### Searching crystals of space group P3m1 that contain sulfur for a wanted minimum direct gap

Which of 13 crystals of space group P3m1 that contain sulfur has a minimum direct gap of 2.17 eV, within 0.06 eV? The minimum direct gap was calculated with LDA in CP2K, one candidate at a time.

The mean atomic mass of every candidate is already known and is listed below.

```
candidate    mean atomic mass (u)
In8Se7S                        94
Zn3HgSe2S2                     77
ZnCd7S8                        69
Ga8Se7S                        71
Sn2Se3S                        84
HgPbS2                        118
Zn2CdHgS4                      72
Mo2SeS3                        61
MgZn3S4                        44
Al8Se7S                        50
Ga8Te2Se3S3                    72
Zn2HgSeS2                      79
Cd4Pb2Se3S3                   100
```

Within crystals of space group P3m1 that contain sulfur, the mean atomic mass and the minimum direct gap have mostly moved in opposite directions in earlier results: a higher mean atomic mass, a smaller minimum direct gap. That helps decide where to look. Starting with Cd4Pb2Se3S3, the calculated minimum direct gap is 0.93 eV. The result lies below the target. We therefore moved to a lower mean atomic mass and tried Mo2SeS3 (61 u), which gives 1.39 eV. That is too low, so a crystal with a lower mean atomic mass comes next: MgZn3S4, with a mean atomic mass of 44 u. It gives 2.14 eV. This crystal is the one we were looking for, so the search stops here.